The aim is to locate the strain along [010] under uniaxial stress for which Si2CO6 (C2) has a band gap of 6.108 eV, accurate to 0.007 eV, and CP2K calculations at the PBE level serve this purpose. It should be kept in mind that the available settings are limited to -2, -1, 0, +1 and +2 %.

A calculation at 0 % provides the starting value of 6.043 eV. The first value undershoots, and to learn which way to proceed a run at +2 % is added, which gives 5.963 eV. A linear estimate based on the two latest runs gives roughly −1.6 %, and the calculation at the closest available setting, −2 %, returns 6.109 eV. This lies within the tolerance, and the search ended there.

All of the runs mentioned in this section appear in the table below, listed in the order they were performed.

```
strain (%)  band gap (eV)
0                   6.043
2                   5.963
−2                  6.109
```